Task: find the strain along [010] under uniaxial stress at which the density of Si5GePb2 (Cm) reaches 5.371 g/cm³, within 0.004 g/cm³. Calculations use PBEsol in VASP. Results can be obtained only for -3, -2, -1 and 0 %.

Start at 0 %. Result: 5.345 g/cm³. The value so far is too low. Since stretching a crystal usually lowers its density, the next setting is −2 %. It gives 5.402 g/cm³. The last two points, joined by a straight line, hit the target near −0.9 %. Next run: −1 %. Result: 5.371 g/cm³. The target was 5.371 g/cm³. This result is within the tolerance, so the search stops.

All runs are listed below in the order they were made.

| strain (%) | density (g/cm³) |
|---|---|
| 0 | 5.345 |
| −2 | 5.402 |
| −1 | 5.371 |